Finding the pressure that gives K6Si2O7 (P2_1/c) a chosen mean nearest-neighbour distance

We asked at which pressure the mean nearest-neighbour distance of K6Si2O7 (P2_1/c) reaches 2.020 Å, to within 0.005 Å, and answered this with r2SCAN calculations in VASP 6.6.1. Runs could be performed only at 0, 4, 8 and 16 GPa.

The first run, at 0 GPa, gives 2.059 Å. Our value is too high. We know that pressure usually brings the atoms closer together, so the next setting to try is 8 GPa, and it yields 1.994 Å. Fitting a straight line to the last two points gives an estimate of about 4.8 GPa. The next run is at the nearest available setting, 4 GPa, and gives 2.022 Å. This is within the tolerance of the target, and the search ends here.

Each run mentioned in the text appears in the table below, arranged in the order of calculation.

| pressure (GPa) | mean nearest-neighbour distance (Å) |
|---|---|
| 0 | 2.059 |
| 8 | 1.994 |
| 4 | 2.022 |